## Looking through crystals of space group P-3m1 for a given minimum direct gap

Among 10 crystals of space group P-3m1, which one reaches a minimum direct gap of 2.4 eV within 0.1 eV? The minimum direct gap is calculated for a single candidate at a time, using PBEsol in GPAW 26.7.0. The geometries were not relaxed in this step, but earlier with PBE. For every candidate we already know the mean atomic mass, given in the following table.

| candidate | mean atomic mass (u) |
|---|---|
| Rb4AuRhC4 | 68.98 |
| LuF3 | 57.99 |
| Sc2InN3 | 41.13 |
| AlInCu2O4 | 41.61 |
| SnSiO4 | 35.13 |
| AlInCu2Se4 | 73.10 |
| Al2GaN3 | 27.62 |
| AlInCu2S4 | 49.64 |
| Pb3Te2S | 151.48 |
| SnPb2Te2Se | 144.55 |

To choose the next candidate, we rely on a trend seen in earlier results for crystals of space group P-3m1: a higher mean atomic mass mostly comes with a smaller minimum direct gap. Our first choice is SnPb2Te2Se. Its minimum direct gap is 0.3 eV. To bring the result up, we choose Rb4AuRhC4, whose mean atomic mass is lower at 68.98 u. The calculation gives 0.6 eV. The value is too low. Al2GaN3 has a lower mean atomic mass, namely 27.62 u, so it comes next, giving 2.7 eV. Going by a linear estimate through the last two results, the target lies at a mean atomic mass near 33.53 u. Among the remaining crystals, SnSiO4 is closest with 35.13 u, and it gives 1.6 eV. No untried candidate has a mean atomic mass between 27.62 u and 35.13 u, which is where the results so far and the search rule place the wanted crystal. The search therefore closes here, after four runs, with Al2GaN3's 2.7 eV as the closest result.